The question here is which strain along [110] under uniaxial stress brings the band gap of YSc2InN4 (I-4m2) to 2.08 eV within 0.02 eV, and we address it with GLLB-SC in GPAW. Before these calculations, the structures had been relaxed with PBEsol. Because the runs could be performed only at -3, -2, -1 and 0 %, the search for the wanted value is restricted to these settings.

At 0 %, the initial run gives 2.36 eV. With the first run at a limit of the range and its value too high, the search could move in one direction only. It turned next to −1 %, and the result was 2.25 eV. Drawing a straight line through the last two results places the target near −2.5 %. The run at −3 %, the nearest possible setting, gives 2.04 eV. With the target bracketed by the runs at −3 % and −1 %, the next calculation at −2 % gives 2.15 eV. Neither −3 % nor −2 % meets the target within the tolerance, even though these neighbouring settings give results on either side of 2.08 eV. The smaller deviation belongs to −3 %, which gives 2.04 eV, while a straight line between the two results reaches the target near −2.6 %.